Which of 10 crystals that contain potassium has a maximum zone-centre phonon frequency without LO shift of 228.2 cm⁻¹, within 20.0 cm⁻¹? To answer this, the candidates are calculated one at a time with SevenNet-l3i5 in SevenNet. The following table collects known values. It lists the volume per atom of each candidate, as found in earlier calculations.

```json
[
  {"candidate": "K3Ba (Fm-3m)", "volume per atom (Å³)": 72.266},
  {"candidate": "KRu2BiO6 (P4/mmm)", "volume per atom (Å³)": 12.499},
  {"candidate": "RbKMg2F6 (Fm-3m)", "volume per atom (Å³)": 13.707},
  {"candidate": "KLaTi2O6 (Amm2)", "volume per atom (Å³)": 12.322},
  {"candidate": "KScAg4O4 (I-4m2)", "volume per atom (Å³)": 16.332},
  {"candidate": "K3Sb (P6_3/mmc)", "volume per atom (Å³)": 44.043},
  {"candidate": "KLaHf2O6 (Pmm2)", "volume per atom (Å³)": 14.144},
  {"candidate": "K2TaNbS6 (P4/mmm)", "volume per atom (Å³)": 23.088},
  {"candidate": "KNaMgF4 (I4mm)", "volume per atom (Å³)": 14.371},
  {"candidate": "KNa2Te3 (P-62m)", "volume per atom (Å³)": 36.920}
]
```

Earlier work on crystals that contain potassium gives a rule. A larger volume per atom mostly means a lower maximum zone-centre phonon frequency without LO shift. The search follows this rule.

The first candidate is RbKMg2F6. Its maximum zone-centre phonon frequency without LO shift comes out as 451.6 cm⁻¹. The value is too high. So the search moves to a larger volume per atom. The next candidate is KNa2Te3 (36.920 Å³), which gives 128.8 cm⁻¹. A straight line through the last two results puts the target at a volume per atom of about 29.772 Å³. Of the candidates left, K2TaNbS6 comes nearest, at 23.088 Å³. It gives 389.8 cm⁻¹. No crystal met the target. The search rule and the computed values together suggest a volume per atom of 23.088 Å³ to 36.920 Å³. Every untried candidate lies outside this range. In total, three runs were made. The closest result was 128.8 cm⁻¹, obtained for KNa2Te3.